**Finding the pressure at which ZnCdSnO4 (Pmc2_1) reaches a given volume per atom**

We want to find the pressure that brings the volume per atom of ZnCdSnO4 (Pmc2_1) to 11.19 Å³, with a tolerance of 0.10 Å³, using PBE calculations in VASP 6.6.1. Runs are available only at 0, 4, 8 and 16 GPa, and no intermediate settings may be used.

The first run, at 0 GPa, gives 13.47 Å³. At this stage the value is too high. It is known that pressure lowers the volume per atom, and so the setting 4 GPa should bring the value closer to the target. The run gives 12.06 Å³.

Drawing a straight line through the last two results, we expect the target near 6.5 GPa. We therefore run at 8 GPa, the closest setting available, and obtain 11.70 Å³. If the last two results are joined by a straight line, the target falls at about 13.7 GPa. We calculate at 16 GPa, the available setting nearest to it, and get 11.21 Å³. The result lies within the tolerance, and the search for 11.19 Å³ is complete after four runs.